## Finding a wanted electron affinity among films that contain cadmium

Among 11 films that contain cadmium, I look for one with an electron affinity of 5.30 eV, allowing 0.07 eV either way. Each candidate is calculated separately with PBEsol in Quantum ESPRESSO. The table shows the mean nearest-neighbour distance of the candidates, taken from earlier calculations.

```
candidate           crystal structure    film  mean nearest-neighbour distance (Å)
CdPb3Te4(100)                    C2/m   7.3 Å                                3.007
Cd2HgF6(100)                     Immm   7.7 Å                                2.295
In2CdSe4(101)                   I-42m  10.4 Å                                2.541
Zn2Cd3Se2S3(11-20)                R3m   6.1 Å                                2.379
CdPbS2(11-20)                    R-3m   8.0 Å                                2.567
CdAs(010)                        Pbca   7.8 Å                                2.556
Cd2SnO4(010)                     Pbam  10.0 Å                                2.101
Cd2Hg3Te3Se2(100)                Imm2   6.8 Å                                2.685
CdS(10-10)                   wurtzite  14.3 Å                                2.484
MgZn2CdO4(010)                   Amm2   7.8 Å                                1.908
KCdSb(100)                     P4/nmm   9.6 Å                                3.060
```

Within films that contain cadmium, the earlier data show that a larger mean nearest-neighbour distance usually means a smaller electron affinity. This guides which crystal I look at next.

The first candidate is In2CdSe4(101). Its electron affinity comes out as 4.70 eV.

Since the value is too low, I choose a crystal with a smaller mean nearest-neighbour distance, namely Cd2HgF6(100) at 2.295 Å. Its result is 5.37 eV.

That matches the target of 5.30 eV, and I stop after two runs.